We looked for the share of Ge replaced by Sb at which SiGe2 (I-4m2) has a lattice parameter a of 3.985 Å, to within 0.006 Å, using r2SCAN in GPAW 26.7.0. The possible settings were 0, 5, 12.5 and 25 %, and runs were restricted to these.

The first run, at 25 %, gave 4.080 Å. After the first run at the end of the range gave too high a value, the only settings left were on one side of it. We ran 12.5 % next. The result was 4.019 Å. The last two runs, joined by a straight line, pointed to about 5.5 %. The next run was at 5 %, the nearest available setting, and gave 3.981 Å. This was close enough to 3.985 Å, which ended the search after three runs.

For reference, all runs are given below in the order in which they were performed.

| share replaced (%) | a (Å) |
|---|---|
| 25 | 4.080 |
| 12.5 | 4.019 |
| 5 | 3.981 |